## The band gap of crystals that contain chlorine and the choice of a suitable crystal

Using PBE0@PBE in GPAW 26.7.0, the band gap is calculated for one candidate after another, in order to find which of 10 crystals that contain chlorine reaches 7.60 eV within 0.20 eV. All calculations use crystal structures that had previously been relaxed with r2SCAN. The table below lists the mean atomic mass of each candidate, which is already known.

| candidate | mean atomic mass (u) |
|---|---|
| NaAgCl2 (P4/mmm) | 50.44 |
| Tl2SnCl6 (Fm-3m) | 82.24 |
| CsTlCl3 (Fm-3m) | 88.73 |
| Li3ICl2 (I4/mmm) | 36.44 |
| CsNaCl2 (Cmcm) | 56.70 |
| Na3LiCl4 (Pm-3m) | 27.21 |
| Li8I7Cl (Fm-3m) | 61.20 |
| Na2Hf3Cl8 (R3m) | 66.54 |
| K2GeSnCl6 (Pm) | 48.22 |
| Cs2AgSbCl6 (Fm-3m) | 70.81 |

The choice is guided by earlier results for crystals that contain chlorine: where the mean atomic mass is higher, the band gap mostly takes a smaller value.

1. The first crystal calculated is Na2Hf3Cl8, with a result of 1.67 eV.
2. To raise the result, the search moves to a lower mean atomic mass: Na3LiCl4, with 27.21 u, gives 7.46 eV.

As this agrees with the target value of 7.60 eV within the tolerance, this crystal is the one sought.